# Which pressure gives AlPO4 (P3_221) the wanted minimum direct gap

The aim is to find the pressure at which AlPO4 (P3_221) has a minimum direct gap of 5.98 eV, to within 0.04 eV. Calculations use PBE in GPAW. The setting can take the values 0, 5, 10, 15 and 20 GPa, and runs at intermediate settings are not possible.

The search begins at 0 GPa, which gives 5.63 eV. Run one was made at the edge of the available settings. Its value was too low, which leaves settings on one side only. Setting 10 GPa comes next and gives 6.16 eV. From the last two runs, a linear estimate gives 6.6 GPa. At 5 GPa, the closest available setting, the result is 5.99 eV. This is within the tolerance, so the search stops here.